## Mean nearest-neighbour distance of ScN (rock salt) as a function of share of Sc replaced by Y

Which share of Sc replaced by Y gives ScN (rock salt) a mean nearest-neighbour distance of 2.25 Å, within 0.01 Å? Runs with r2SCAN+rVV10 in VASP settle it. Calculations can be done at 0, 25, 50, 75 and 100 % and at no other setting.

The search starts at 50 %, with a result of 2.35 Å. That is too high, and one run does not show which way to go. A second run at 100 % gives 2.44 Å. The direction was wrong, so the next run is at 25 %, on the other side. It gives 2.31 Å. The direction holds, so the next run continues to 0 %. It gives 2.25 Å. This is within the tolerance of the target, so the search ends.